Matching a required band gap within a set of crystals of four elements

Calculations with LDA in GPAW are used to find, among 10 crystals of four elements, one whose band gap equals 1.78 eV within 0.10 eV. One candidate is calculated at a time. The geometries used here were obtained from an earlier relaxation with r2SCAN.

For every candidate, the mean atomic mass is available in advance, as shown here.

```
candidate    structure  mean atomic mass (u)
FeSbO2F2          C2/c                 41.27
Ba3HfSn2O9       P-3m1                 64.79
Ti4PdPt3Sn4      P-43m                113.16
Cs2SiCl2F4      I4/mmm                 48.98
KIn2SbC           P4mm                 80.50
CdHgSeS           Pmm2                106.01
GeSnSeS            R3m                 75.59
Mg5PbSe3S3          Cm                 55.15
ZnSi2SnO6         C2/c                 33.63
MgCuPI            Pmm2                 61.43
```

The choice of candidate is guided by earlier results for crystals of four elements: where the mean atomic mass is higher, the band gap is mostly smaller.

The first calculation, for ZnSi2SnO6, yields 3.19 eV. As the result exceeds the target, the next candidate should have a higher mean atomic mass. Mg5PbSe3S3, with 55.15 u, yields 1.93 eV. The straight line through the two most recent results reaches the target at a mean atomic mass of about 57.71 u. MgCuPI, whose mean atomic mass of 61.43 u is nearest, yields 0.00 eV. The search ended without a match. Taken together, the results so far and the search rule place the wanted crystal at a mean atomic mass between 55.15 u and 61.43 u, but none of the untried candidates falls in that range. The closest result was that of Mg5PbSe3S3, at 1.93 eV.